The question is at which share of Si replaced by Hf the band gap of Si2GeN4 (Pm) comes to 1.9 eV to within 0.1 eV. It is answered by calculations with r2SCAN in VASP. The structures used here come from an earlier relaxation carried out with PBEsol. The protocol allows calculations at 0, 25, 50, 75 and 100 % and at no intermediate or further settings.

The first run is made at 0 % and gives 4.2 eV.

The first run used an end setting of the range and its result was too high, so only settings on one side remain. The next is 50 %, which gives 2.5 eV.

A straight line through the last two runs reaches the target at about 68 %. The nearest available setting is 75 %, which gives 2.4 eV.

The change was in the right sense but too small. A run further along, at 100 %, yields 1.9 eV.

This is within the tolerance, and the search ends.